For Ba2MgWO6 (Fm-3m), the mean nearest-neighbour distance is to be brought to 2.1059 Å, within 0.0020 Å, by choice of pressure. Each run is a calculation with PBEsol in Quantum ESPRESSO. Admissible settings: 0, 2.5, 5 and 10 GPa. No intermediate values can be computed.

At 0 GPa, the first run yields 2.1372 Å. The current result is too high. It is known that pressure usually brings the atoms closer together. The search therefore moves to 5 GPa, which yields 2.1204 Å. A straight line through the last two runs reaches the target at about 9.3 GPa. The nearest available setting is 10 GPa, which gives 2.1058 Å. With 2.1058 Å at 10 GPa, the condition is fulfilled after three runs.